The aim is to find the pressure at which the band gap of Sr2CaF6 (Immm) reaches 7.259 eV within 0.040 eV. Each run uses PBEsol in Quantum ESPRESSO 7.5. Only the settings 0, 5, 10 and 15 GPa are available for calculation.

Starting at 10 GPa, the result is 7.486 eV. The value is too high. The direction is not yet known, so a further run is made at 5 GPa. It yields 7.231 eV. The target is met within the tolerance. The search ends with this run. Interpolation between the runs puts exactly 7.259 eV at about 5.55 GPa.